Candidate selection for a required density of states near the Fermi level among films that contain silver

The task is to find which of 8 films that contain silver has a density of states near the Fermi level of 0.30 states/eV per atom, to within 0.01 states/eV per atom. The density of states near the Fermi level is calculated for one candidate at a time with r2SCAN+SOC in the unnamed code.

Earlier calculations give the following values of mean nearest-neighbour distance for the candidates.

```
candidate       crystal structure                    film  mean nearest-neighbour distance (Å)
BaAg2Ge2(100)              I4/mmm                   9.1 Å                               2.7298
AgPtBi2(11-20)              P-3m1                   8.9 Å                               2.7813
AgPd2(0001)                     –  7 Å, Pd at the surface                               2.8126
Cu2AgSn(100)                    –  7 Å, Cu at the surface                               2.6392
Cu2Ag(0001)                     –  7 Å, Cu at the surface                               2.6765
AgAu2(0001)                     –  7 Å, Au at the surface                               2.8521
Ag3Au2(0001)                 R-3m                  11.8 Å                               2.8933
Ag3Sn(100)                      –  7 Å, Ag at the surface                               2.9346
```

The selection draws on earlier results for films that contain silver, in which a larger mean nearest-neighbour distance has mostly been accompanied by a lower density of states near the Fermi level. The first calculation, for Cu2Ag(0001), yields 0.34 states/eV per atom. Since the value is too high, the search moves to a larger mean nearest-neighbour distance and takes BaAg2Ge2(100) (2.7298 Å), which yields 0.42 states/eV per atom. BaAg2Ge2(100) departs from the rule of thumb, its result lying further from the target, so the mean nearest-neighbour distance alone is an imperfect guide. Being too high, this points towards a larger mean nearest-neighbour distance. The candidate AgPd2(0001), with a mean nearest-neighbour distance of 2.8126 Å, gives 0.72 states/eV per atom. AgPd2(0001) went the wrong way, against the expected trend. Evidently the mean nearest-neighbour distance does not decide the matter alone. Being too high, this points towards a larger mean nearest-neighbour distance. The candidate Ag3Sn(100), with a mean nearest-neighbour distance of 2.9346 Å, gives 0.30 states/eV per atom. The result lies within tolerance of the target of 0.30 states/eV per atom, so the search closes with this crystal.